Using PET-MAD-S 1.6 in UPET 0.3.1, we calculate the maximum zone-centre phonon frequency without LO shift of 11 crystals of space group P4mm one after the other until one of them comes within 10.00 cm⁻¹ of 536.29 cm⁻¹.

The table below gives the mean nearest-neighbour distance for each candidate, taken from earlier calculations.

| candidate | mean nearest-neighbour distance (Å) |
|---|---|
| Cu2GeSbP | 2.52 |
| Ta2NbRu4W | 2.71 |
| RbTi2PC | 2.37 |
| Ca4InBi | 3.24 |
| Ba2VSbN4 | 2.16 |
| Nb2Mo2Si7Ge | 2.60 |
| NaSr2SiI | 3.04 |
| ZnSn2Pb3S6 | 2.65 |
| NaSr2CBr | 2.73 |
| V3InCu3Pd | 2.62 |
| CsTi2PC | 2.41 |

In crystals of space group P4mm, as earlier results show, the maximum zone-centre phonon frequency without LO shift mostly decreases as the mean nearest-neighbour distance becomes larger. This served as our guide in the search. We start with NaSr2SiI, which gives 278.58 cm⁻¹. The last result falls short, so we go to V3InCu3Pd, where the mean nearest-neighbour distance is smaller (2.62 Å). The calculation gives 280.23 cm⁻¹. The result is below the target. We therefore pick Ba2VSbN4, whose mean nearest-neighbour distance is smaller at 2.16 Å, and obtain 842.51 cm⁻¹. A straight-line estimate through the latest two results gives a mean nearest-neighbour distance of about 2.41 Å. Of the candidates not yet calculated, CsTi2PC lies nearest, at 2.41 Å, and yields 524.99 cm⁻¹. The next candidate is chosen with a straight line through the last two results, which meets the target at a mean nearest-neighbour distance of about 2.40 Å. This is closest to RbTi2PC (2.37 Å), which gives 530.57 cm⁻¹. The search stops at RbTi2PC, whose result of 530.57 cm⁻¹ meets the target. It took five runs in all.